This search looks through 9 crystals of space group Cmmm for a density of 9.53 g/cm³, within 0.20 g/cm³. I ran BLYP calculations in VASP 6.6.1 for one candidate after another.

I list the candidates with their mean atomic mass, which was available before the search.

```
candidate  mean atomic mass (u)
ZrTa3C4                   85.26
HfGeO4                    52.52
Zr3VC4                    46.58
Zr3TaC4                   62.83
HfW2N                    140.04
Zr3NbC4                   51.83
HfWO4                     71.05
HfMo2N                    96.10
ZrNb3C4                   52.25
```

I guide the choice by a trend seen in earlier results for crystals of space group Cmmm: those with a higher mean atomic mass mostly have a higher density.

I began with HfGeO4, whose density I calculated as 7.50 g/cm³. Since the value falls short of the target, I took HfWO4, whose mean atomic mass is higher at 71.05 u. The result was 9.43 g/cm³. With this result inside the tolerance, I have found the crystal, after two runs.